**Finding a suitable net spin moment per atom among crystals that contain iron**

Which of 12 crystals that contain iron has a net spin moment per atom of 1.217 μB, to within 0.030 μB? We calculate the net spin moment per atom for one candidate at a time, using r2SCAN+rVV10 in VASP. Note for beginners: the structures were not relaxed with the same method. That step was done beforehand with rev-vdW-DF2.

Here is the density of states near the Fermi level of each candidate, as found in earlier calculations.

| candidate | DOS within 0.2 eV of the Fermi level (states/eV per atom) |
|---|---|
| Ti2AlFeO6 (Pmm2) | 0.5 |
| FeBr2 (CdI2 type) | 0.8 |
| FeTe (P4/nmm) | 0.6 |
| Fe2AsI (R3m) | 0.4 |
| FeAgH4 (Cmmm) | 0.5 |
| FeSe (rock salt) | 1.5 |
| FeCl2 (P-3m1) | 0.7 |
| Fe2TeSe (P4mm) | 0.6 |
| FeI2 (CdI2 type) | 0.9 |
| FeCuI4 (Cm) | 0.7 |
| FeI2 (P-3m1) | 0.9 |
| MnFeTeSe (Pmm2) | 0.5 |

Earlier results for crystals that contain iron show that those with a higher density of states near the Fermi level mostly have a larger net spin moment per atom. We use this to guide our choice.

Our first calculation is for FeSe, and it gives 1.822 μB.

Too high. Following the rule of thumb, we move to a lower density of states near the Fermi level and try FeI2 (P-3m1) (0.9 states/eV per atom), which gives 1.333 μB.

A linear estimate from the last two results suggests a density of states near the Fermi level of about 0.8 states/eV per atom. Among those left, FeBr2 is nearest at 0.8 states/eV per atom. Its result is 1.333 μB.

That is too high, so we pick a crystal with a lower density of states near the Fermi level: FeCl2, whose density of states near the Fermi level is 0.7 states/eV per atom. It gives 1.333 μB.

We are above the target, so we go to FeTe, whose density of states near the Fermi level is lower at 0.6 states/eV per atom. This gives 1.222 μB.

This is within the tolerance, so this crystal is the one we were looking for.